The aim is to establish the biaxial strain in the (100) plane for which the density of Ca2GeO4 (I4/mmm) lies within 0.007 g/cm³ of 4.454 g/cm³. To this end, runs at several settings were made with HSE06 in VASP. It should be understood that results can be obtained solely at -0.75, 0, +0.75 and +1.5 %.

The initial run is made at +0.75 %. It gives 4.363 g/cm³. The next run uses −0.75 % and gives 4.452 g/cm³. This setting was chosen because the value so far was too low, and stretching a crystal usually lowers its density. It agrees with the target of 4.454 g/cm³ within the tolerance, which concludes the search.